The goal is to find the biaxial strain in the (0001) plane that brings the mean nearest-neighbour distance of Sc4AlN5 (R-3m) to 2.188 Å, with a tolerance of 0.002 Å. Each run is a MACE-MPA-0+D3(BJ) calculation in MACE 0.3.16. Keep in mind that runs exist for 0, +1, +2 and +3 % only.

The first run, at +3 %, gives 2.225 Å. The current value is too high. We know that stretching a crystal usually moves its atoms apart. That points to +1 % as the next setting, and it gives 2.200 Å. Fitting a straight line through the last two runs gives about 0.0 % for the target. The next run is therefore at 0 %, the nearest available setting, and gives 2.188 Å. That meets the target of 2.188 Å within the tolerance, and the search ends.